Question: which of 9 point defects in crystals that contain titanium has a change in volume per atom of 2.16 %, within 0.30 %? We calculate the change in volume per atom with PBE in ABINIT, one candidate at a time.

For every candidate, the distance to the site's neighbours is available from earlier calculations. They are listed below.

```
candidate  crystal structure                                          defect  mean distance to neighbours (Å)
ZrTiVN3                P-3m1                                         16.7% S                             2.66
TiSiO4                Pmn2_1                                        12.5% As                             2.52
HfTi2CN2                P3m1  25% Nb, +1% biaxial strain in the (0001) plane                             2.23
Ba2ZrTiO6              Fm-3m                                         16.7% N                             2.12
LiTi2Ag                 P4mm                                          25% Hf                             3.01
PbTiO3                  P4mm                                          25% Al                             1.81
Ti2CN                   R-3m                                           25% O                             2.20
TiSi5C6                 P3m1                                           20% P                             1.87
TiC                rock salt                      Zr-doped, cell of 32 atoms                             2.24
```

For point defects in crystals that contain titanium, earlier results point one way: a larger distance to the site's neighbours mostly comes with a larger change in volume per atom. The choice of candidate follows this.

1. We start with LiTi2Ag with 25% Hf, which gives 4.14 %.
2. The result is above the target, so we move to a smaller distance to the site's neighbours. ZrTiVN3 with 16.7% S has 2.66 Å and gives 8.54 %.
3. The rule of thumb fails for ZrTiVN3 with 16.7% S: its result moves away from the target. The distance to the site's neighbours is not the whole story, and we keep going. Since that is too high, we pick a crystal with a smaller distance to the site's neighbours, namely Ba2ZrTiO6 with 16.7% N at 2.12 Å. It gives 2.10 %.

So this is the crystal we were looking for.